One at a time, 14 crystals that contain selenium are calculated with PBE+D3(BJ) in VASP until one reaches a mean nearest-neighbour distance of 2.92 Å, within 0.02 Å.

Each candidate's mean atomic mass is known in advance and listed below.

```
candidate,structure,mean atomic mass (u)
SnSeS,I2_12_12_1,77
ZrHf4TeSe9,P3m1,110
TaW3Te5Se3,Pm,134
GaInTeSe,P-3m1,98
W3SnSe7S,P3m1,105
ReWTe3Se,Pm,139
ReWTe2Se2,P3m1,131
V3WSe4S4,P-6m2,65
Ta2Te3Se,P3m1,137
WMoTe2Se2,P-6m2,115
YAgTeSe,R3m,101
Zr2TiTaSe8,C2/m,87
Ta3Bi3Te4Se2,P3m1,153
Sb8TeSe3,P3m1,112
```

Among crystals that contain selenium, earlier results link a higher mean atomic mass to a larger mean nearest-neighbour distance in most cases. The search uses this.

The search starts with TaW3Te5Se3, which gives 2.64 Å.

Below the target. Next is Ta3Bi3Te4Se2, whose mean atomic mass is higher at 153 u, giving 2.92 Å.

The search ends here. This crystal meets the target of 2.92 Å.